Which of 14 sheets that contain bismuth has an ionisation energy of 6.52 eV, within 0.09 eV? Each candidate is calculated in turn. The calculations use HSEsol in VASP. The geometries were not relaxed in these runs. They had been relaxed with PBEsol before.

Earlier calculations supply the band gap. The table gives it for every candidate.

| candidate | band gap (eV) |
|---|---|
| NaBiCl4 | 3.71 |
| BiSbSe3 | 1.06 |
| Bi2TeSe2 | 1.60 |
| AgBiCl4 | 2.89 |
| BiSbS3 | 1.24 |
| Bi4Sb2S9 | 1.22 |
| LiBiCl4 | 3.76 |
| KBiCl4 | 3.58 |
| BiBr3 | 3.79 |
| MnBi2S4 | 1.70 |
| ZnBi2S4 | 1.81 |
| Bi4Sb2Te4S5 | 0.98 |
| Bi2S3 | 2.11 |
| BiCl3 | 4.31 |

The candidates are sheets that contain bismuth. For such sheets that contain bismuth, earlier results link a larger band gap with a higher ionisation energy in most cases. The choice relies on this link.

1. The opening candidate is KBiCl4, with a result of 8.13 eV.
2. Too high. The next pick is Bi2TeSe2, whose band gap is smaller, at 1.60 eV. The result is 6.37 eV.
3. Linear estimate: the target lies at a band gap of about 1.77 eV. Among those left, ZnBi2S4 is closest, with 1.81 eV. It gives 6.50 eV.

This crystal is the one sought. The search ends.